The goal is the share of N replaced by P at which YAl3N4 (Cm) has a lattice parameter c of 5.8064 Å, to within 0.0200 Å. Each run uses MACE-MPA-0 in MACE 0.3.16. Only 0, 25, 50, 75 and 100 % are open to calculation.

A first calculation at 100 % gives 6.9536 Å. The result is too high, and the first run sat at the edge of the range. So only one direction is left. Running 75 % gives 6.7713 Å. That is closer, yet still short of the target. So we continue to 50 % and get 6.1903 Å. A straight line through the last two runs reaches the target near 33 %. The nearest available setting is 25 %, which gives 5.8002 Å. That is within the tolerance, so no further run is needed. Total: four runs.